We look for a crystal with a formation energy of -1.0092 eV/atom, within 0.0400 eV/atom. There are 15 crystals of space group Imm2 that contain sulfur to choose from. Each candidate is calculated on its own, with PET-OMat-S in UPET.

Each candidate has a known mean atomic mass. You find it in the following table.

```
candidate   mean atomic mass (u)
Mg2Cd3SeS4                    59
Hg5TeSe3S                    140
GeSb2Te2S2                    91
Au2GeS3                       94
Zn5TeSe3S                     72
Cd3TeSeS                      96
GeAs2Te2S2                    77
Cd2HgSe2S                    103
HfPtSe2S2                     99
Mg4CdSe4S                     56
Ge3TeSeS                      76
NaLi5S3                       17
Sc2GeTe2S2                    69
Hg7SeS6                      120
Hg3Pb2SeS4                   122
```

Which candidate comes next? For crystals of space group Imm2 that contain sulfur, earlier results help. A higher mean atomic mass there mostly means a higher formation energy.

For GeAs2Te2S2, the first candidate, the formation energy is 0.0408 eV/atom. The result is too high, so we go to a lower mean atomic mass. The next candidate is NaLi5S3 (mean atomic mass 17 u). We get -1.2796 eV/atom. Too low. We move to a higher mean atomic mass and choose Mg4CdSe4S, whose mean atomic mass is 56 u. The result is -1.1417 eV/atom. The result is too low. Next comes a crystal with a higher mean atomic mass. We take Sc2GeTe2S2 (69 u) and get -1.0110 eV/atom. This is the crystal we were looking for.